To find the pressure at which YAlO3 (R32) has a change in volume per atom of −1.7 % (within 0.2 %), I ran PBEsol calculations in VASP 6.6.1. Runs are restricted to the following settings: 2, 4, 6 and 8 GPa.

At 8 GPa, the first calculation gives −4.1 %.

The opening run was at the limit of the settings and gave too low a value. All other settings are therefore on the same side, and 4 GPa came next. It returned −2.1 %.

The last step helped but did not go far enough. At 2 GPa, further in the same direction, the result is −1.1 %.

Neither 2 GPa nor 4 GPa gets within the tolerance of the target value −1.7 %, although the target lies between their results and no setting lies between them. 4 GPa is nearer, at −2.1 %. Linear interpolation between the two gives about 3.2 GPa.